Matching of a target band gap within a set of crystals that contain cadmium

Calculations with r2SCAN in VASP are used to find, among 12 crystals that contain cadmium, a crystal whose band gap equals 2.5 eV to within 0.1 eV. Only one candidate is calculated at a time. All calculations were performed on structures previously relaxed with PBEsol. The candidates are listed below together with their mean atomic masses, which are known in advance.

```
candidate          mean atomic mass (u)
SrCdO2 (P4/mmm)                   58.01
CdGeAsP (P1)                      72.73
MnCdTe2 (Cm)                     105.64
Cd2HgSeS2 (P3m1)                  94.75
Mg4ZnCd3Te8 (R3m)                 95.04
Sc2AlGaCd2O8 (Pm)                 38.53
Zn3CdTe2S2 (Amm2)                 78.48
Lu4CdPt (F-43m)                  167.90
Mg2ZnCdO4 (C2/m)                  36.30
Cd4HgSe2S3 (R3m)                  90.44
Hf4CdPt (C2/m)                   170.24
CdHgTeS (P3m1)                   118.16
```

For crystals that contain cadmium, a higher mean atomic mass has been found in earlier results to go mostly with a smaller band gap, and the selection was guided accordingly.

The search is started with CdGeAsP, which gives 0.0 eV. As the value falls short of the target, a candidate with a lower mean atomic mass is chosen, namely Mg2ZnCdO4 (36.30 u), which yields 2.6 eV. This is within the tolerance of the target, 2.5 eV, and this crystal is therefore identified as the one sought. The search ended after two runs.